# Finding the pressure that gives HfNbNi2 (P4/mmm) a chosen Fermi velocity

PBEsol calculations in VASP are used to find the pressure at which the Fermi velocity of HfNbNi2 (P4/mmm) equals 3.481 ×10⁵ m/s to within 0.008 ×10⁵ m/s. Runs are available at 0, 3, 6 and 9 GPa and at no other settings.

The first run, at 6 GPa, gives 3.531 ×10⁵ m/s. That is above the target. To learn which way to go we need a second point, and at 3 GPa the result is 3.498 ×10⁵ m/s. The result moved the right way but is still short of the target, so we go on to 0 GPa, which gives 3.459 ×10⁵ m/s. The target of 3.481 ×10⁵ m/s is bracketed by the results of the adjacent settings 0 GPa and 3 GPa, and neither result lies within the tolerance. This ends the search without a match. The best available is 3 GPa, with 3.498 ×10⁵ m/s, while a straight line between the two results gives about 1.7 GPa as the setting that would reach the target.